# Tuning the density of PbClF (P4/nmm) by pressure

The density of PbClF (P4/nmm) should come to 7.7 g/cm³, within 0.1 g/cm³. The pressure that achieves this is sought with PBEsol in CP2K. Runs are possible only at 0, 2, 4 and 6 GPa.

At 0 GPa, the first result is 7.1 g/cm³.

Current value: too low. It is known that pressure raises the density. Accordingly, 4 GPa comes next and gives 7.5 g/cm³.

A straight line through the last two runs reaches the target near 6.0 GPa. The nearest available setting is 6 GPa, which gives 7.7 g/cm³.

That is within the tolerance of the target, so the search ends.